The task is to find which of 11 crystals that contain tin has an elastic constant C44 of 37 GPa, within 2 GPa. We calculate the elastic constant C44 for one candidate at a time with MACE-MPA-0 in MACE.

Earlier calculations give the formation energy for each of the candidates, as listed below.

\begin{tabular}{lrr}
\hline
candidate & structure & formation energy (eV/atom) \\
\hline
HgSnSe2 & R-3m & -0.27 \\
SiGe3Sn2 & P3m1 & 0.07 \\
MgGeSn2O6 & R3 & -1.80 \\
NiSnSe & P2\_13 & -0.32 \\
GdPtSn2 & P4/mmm & -0.62 \\
Mg2ZrSnO6 & P4/mmm & -2.10 \\
GeSn & zinc blende & 0.02 \\
Ni5Sn & R32 & -0.06 \\
Ge2Sn5Pb3 & R3m & 0.17 \\
YNbNi2Sn2 & R3m & -0.49 \\
Ge9Sn & R3m & 0.02 \\
\hline
\end{tabular}

Among crystals that contain tin, a higher formation energy mostly goes with a lower elastic constant C44, according to earlier results. That helps us decide which candidate to try.

First we calculate YNbNi2Sn2 and get 62 GPa. Too high. We pick Ge2Sn5Pb3, whose formation energy is higher at 0.17 eV/atom, and obtain 8 GPa. Drawing a straight line through the last two points, we expect the target near a formation energy of -0.18 eV/atom. We pick HgSnSe2 (-0.27 eV/atom), the nearest remaining, and get 1 GPa. The result for HgSnSe2 breaks the rule of thumb, a reminder that the formation energy is not the only factor. The search continues. To bring the result up, we choose NiSnSe, whose formation energy of -0.32 eV/atom is lower. Its result is 37 GPa. This is the one we were looking for, found after four runs.